**Tuning the mean nearest-neighbour distance of SnO2 (rutile) through the pressure**

For SnO2 (rutile), I determine with rigid-ion Morse calculations in LAMMPS 22 Jul 2025 the pressure at which the mean nearest-neighbour distance comes to 1.9901 Å within 0.0020 Å. For this question I was limited to 0, 5, 10 and 15 GPa.

I start at 5 GPa and obtain 2.0209 Å. At this point my result was too high. It is known that pressure usually brings the atoms closer together, so the next setting I chose was 10 GPa, and it yielded 2.0047 Å. A linear estimate from the last two points gives about 14.5 GPa. I therefore run at 15 GPa, the nearest available setting, and get 1.9902 Å. This is close enough to 1.9901 Å to meet the tolerance, and I stopped there.